Calculations with PBE in GPAW 26.7.0, one candidate at a time, are used to find which of 16 crystals that contain cadmium has a formation energy of −1.8988 eV/atom, allowing 0.0700 eV/atom.

What earlier calculations tell us about the mean nearest-neighbour distance of the candidates is summarised in this table.

| candidate | structure | mean nearest-neighbour distance (Å) |
|---|---|---|
| Na4Cd2CS2 | P4/mmm | 2.63 |
| MnCd3O4 | Pm-3m | 2.35 |
| CdBi2S4 | I-42d | 2.63 |
| ZnCdGe2O6 | R3 | 1.95 |
| MgZnCd8Se10 | Pm | 2.63 |
| CdSnBiP | R3m | 2.65 |
| CsCdIF2 | Pmmm | 2.66 |
| V2Cd2O7 | C2/m | 1.82 |
| Zn2CdS3 | I-4m2 | 2.40 |
| MgZnCdTe3 | P3m1 | 2.75 |
| ScAlCdTe4 | I-4 | 2.71 |
| BeCd2Te2Se | I-4m2 | 2.60 |
| SrCdGe | P-6m2 | 2.95 |
| CdS | zinc blende | 2.56 |
| CdCuF3 | P2/m | 1.98 |
| Cd2Sn2TeS3 | Pmmm | 2.85 |

For crystals that contain cadmium, previous calculations show that those with a larger mean nearest-neighbour distance usually also have a higher formation energy, and the search makes use of this trend.

The search starts with MnCd3O4, which gives −1.0104 eV/atom. That is too high, so the next candidate should have a smaller mean nearest-neighbour distance: V2Cd2O7, with 1.82 Å. It gives −1.9203 eV/atom. This is within the tolerance of the target value, so this crystal is the answer.